Looking among crystals that contain silicon for one with the wanted shear modulus

The task is to pick out, from 11 crystals that contain silicon, a crystal whose shear modulus is 58.31 GPa within 3.00 GPa. Each candidate is calculated in turn with PET-OMat-S, using UPET. For reference, these are the volumes per atom of the candidates, known from earlier calculations:

| candidate | structure | volume per atom (Å³) |
|---|---|---|
| HfTiCo2Si2 | P2_1/m | 13.769 |
| Al2Co4SiGe3 | Cm | 13.375 |
| CuSiP2 | I-42d | 18.041 |
| La4Mn3FeSi4 | I-42m | 20.767 |
| TaNb3Si4C8 | I-4m2 | 12.469 |
| Li2MgSiGe2 | R3m | 19.163 |
| TaNi6Ir2Si3 | Pm | 12.347 |
| CrRu3Si4 | R3 | 13.051 |
| Ti3WSi2Ge2 | Pm | 15.528 |
| Si5Ge4Sn3 | P31m | 25.290 |
| V4Co4Si3Sn | P-43m | 14.006 |

Earlier results for crystals that contain silicon show that those with a larger volume per atom mostly have a lower shear modulus, so I used that to guide the choice. The first candidate was La4Mn3FeSi4, with a shear modulus of 31.69 GPa. The result lies below the target. The next candidate was Ti3WSi2Ge2, with a smaller volume per atom of 15.528 Å³, and it gave 57.22 GPa. That matches the target of 58.31 GPa within the tolerance, so this is the crystal I was looking for. It took two runs to find it.